At which strain along [001] under uniaxial stress does the band gap of Al4GaAs5 (Cm) come to 1.88 eV, within 0.01 eV? Calculations with mBJ, run in VASP, are used to find out. The geometries come from an earlier relaxation with r2SCAN. The settings open to calculation are limited to -3, -2, -1 and 0 %.

The initial calculation, at 0 %, returns 2.17 eV. With the first result too high at an end of the range, only one side of the settings was left to try. Setting -1 % came next and yielded 2.09 eV. On a linear estimate from the two latest runs, the target lies near -3.6 %. The nearest setting is -3 %, giving 1.88 eV. This meets the target within the tolerance, so the search is complete after three runs.

All runs described above are listed below in the order in which they were carried out.

```
strain (%)  band gap (eV)
0                    2.17
-1                   2.09
-3                   1.88
```